Target for this search: a volume per atom of 12.9 Å³ for Cu3SeO2 (P-6m2), within 0.1 Å³, set by choosing the pressure. The runs are done with PBEsol in SIESTA 5.4.2. The available settings are 0, 2.5, 5 and 7.5 GPa, and runs at settings in between are not possible.

The first run, at 0 GPa, gives 13.5 Å³. So far the result is too high. It is known that pressure lowers the volume per atom. Following this, the search moves to 2.5 GPa and obtains 13.2 Å³.

Next, 5 GPa is chosen as the setting nearest to 5.0 GPa, where a straight line through the last two runs meets the target. It gives 12.9 Å³. With 12.9 Å³ at 5 GPa, the target of 12.9 Å³ is met after three runs.